At what biaxial strain in the (001) plane does the density of states near the Fermi level of Pd2Si (antifluorite) come to 0.458 states/eV per atom, within 0.006 states/eV per atom? This is settled by calculations with VASP using PBEsol. In practice this question can only be addressed at 0, +0.5, +1 and +1.5 %, since these are the only settings at which runs are possible.

Starting at 0 %, one obtains 0.576 states/eV per atom.

A value that is too high at the very end of the range leaves only the settings on one side to be tried, and the search accordingly moved to +0.5 %, where the result was 0.530 states/eV per atom.

Drawing a straight line through the last two points suggests roughly +1.28 %, so the run is made at the nearest setting, +1.5 %, which yields 0.460 states/eV per atom.

The result is therefore close enough to the target, and the search concluded after three runs.

All of the runs mentioned in this section appear in the table below, listed in the order they were performed.

```
strain (%)  DOS within 0.2 eV of the Fermi level (states/eV per atom)
0                                                               0.576
0.5                                                             0.530
1.5                                                             0.460
```